Biaxial strain in the (100) plane as a means of adjusting the density of IrWO4 (Cmmm)

The aim was to find the biaxial strain in the (100) plane that brings the density of IrWO4 (Cmmm) to 11.02 g/cm³, within 0.02 g/cm³. The calculations used r2SCAN in VASP. Only the settings -1, -0.5, 0, +0.5 and +1 % can be computed.

A first calculation at 0 % yielded 10.93 g/cm³.

So far the result is too low. It is known that stretching a crystal usually lowers its density. The search therefore moves to -0.5 %. There the value is 11.01 g/cm³.

This meets the tolerance. In total, the search required two runs.